Which strain along [100] under uniaxial stress brings the uniaxial stress of Ta2Nb3C5 (Immm) to -4.28 GPa? We accept results within 0.80 GPa. Each run is done with VASP 6.6.1 at the r2SCAN level. The list of possible settings is fixed: -1.5, -0.75, +0.75 and +1.5 %. Runs at other settings are not possible.

Starting point: +1.5 %. This gives 7.67 GPa. The search stands at a value that is too high. It is known that more stretching needs more tensile stress. Following that, the next setting is +0.75 %. It gives 3.91 GPa. The last two runs suggest, by a straight line, a setting of about -0.88 %. The closest we can use is -0.75 %. It gives -4.02 GPa. This matches -4.28 GPa within the tolerance. No further runs are needed.